### Screening crystals that contain silicon for a target minimum direct gap

There are 10 crystals that contain silicon. We need one with a minimum direct gap of 0.6 eV within 0.1 eV. Each candidate is run separately with r2SCAN in GPAW 26.7.0. Geometry relaxation was done with a different method, PBE, before these calculations. The search starts from the known mean atomic mass of each crystal, listed here.

```
candidate,structure,mean atomic mass (u)
ZrSiO4,Cmmm,30.6
SiGe7,P-43m,67.1
LaNbSi2O8,I-4m2,34.7
SnSiO4,I-4,35.1
HfSiGeS6,P2,52.4
CdSiGe2S5,Cm,49.6
SiGe,Pnma,50.4
TiSiO4,I4_1md,23.3
MgZnSiGeO6,R3,28.6
Si3Ge5,P3m1,55.9
```

Earlier results on crystals that contain silicon are used here. In that group, the minimum direct gap is mostly smaller where the mean atomic mass is higher.

Start: MgZnSiGeO6, with a minimum direct gap of 4.1 eV. Too high. We choose SiGe7, with a higher mean atomic mass of 67.1 u. It gives 0.4 eV. Too low. We choose Si3Ge5, with a lower mean atomic mass of 55.9 u. It gives 0.6 eV. This is the crystal that was looked for. The search ends after three runs.